The question was at which uniaxial strain along z the pressure of KZnF3 (cubic perovskite) would come to -1.54 GPa, with a tolerance of 0.07 GPa. Calculations with PBE in the unnamed code were used to answer it. Runs were limited to +0.6, +1.2, +1.8, +2.4 and +3 %, and the answer was sought among these settings only.

We started at +1.8 %, which gave -1.16 GPa. The result was too high, and it is known that stretching a crystal lowers the pressure in it. The search therefore moved to +3 %, which gave -1.84 GPa. The last two runs, joined by a straight line, pointed to about +2.47 %. The next run was therefore made at +2.4 %, the nearest available setting, and gave -1.51 GPa. With this result inside the tolerance, the search was complete after three runs.

For reference, the runs described above are given below in the order in which they were performed.

```
strain (%)  pressure (GPa)
1.8                  -1.16
3                    -1.84
2.4                  -1.51
```